# Adjusting biaxial strain in the (001) plane to reach a specified strain normal to the plane in LaP (rock salt)

Target: a strain normal to the plane of -0.81 % (tolerance 0.09 %) for LaP (rock salt), to be reached by adjusting the biaxial strain in the (001) plane. Method PBEsol, code GPAW. Calculations are limited to -3, -1.5, +1.5 and +3 %.

Run 1, at -3 %: 0.87 %. The result so far is too high, and a crystal that is stretched in a plane usually gets thinner across it. This points to -1.5 %. Result: 0.44 %. The last two results, joined by a straight line, reach the target at about +2.9 %. At +3 %, the nearest available setting, the result is -0.87 %. This matches the target within tolerance. Three runs in total.